Search among crystals of space group C2 that contain selenium for a crystal with a prescribed lattice parameter c

The aim was to identify, among 11 crystals of space group C2 that contain selenium, a crystal whose lattice parameter c equals 7.2223 Å to within 0.0800 Å. Calculations at the LDA level were run with CP2K for one candidate at a time.

The mean atomic mass was available for every candidate in advance and is tabulated below.

```
candidate      mean atomic mass (u)
GaAg2BSe2S2                      65
Ga2Ag2Se3S                       78
SbAsTe2Se                       106
Sn4Pb6Te6Se3S                   138
Sn2Pb3Te3SeS                    135
SnPbSeS                         109
Mg3ZnSe2S2                       45
MgZn3Se2S2                       55
Al2GaAg3Se6                      77
Al2Ag2Se3S                       67
Ga2Ag2SeS3                       66
```

In earlier results for crystals of space group C2 that contain selenium, candidates with a higher mean atomic mass mostly showed a larger lattice parameter c as well. The search is directed accordingly.

The search was started with Ga2Ag2Se3S. Its lattice parameter c was found to be 5.7336 Å. Since the last result was too low, a candidate with a higher mean atomic mass was taken. For Sn2Pb3Te3SeS (135 u), 7.5292 Å was obtained. The value exceeds the target. Accordingly, SnPbSeS, whose mean atomic mass is lower at 109 u, was calculated next and yielded 7.1576 Å. The target of 7.2223 Å is thus met within the tolerance, and the search is concluded after three runs.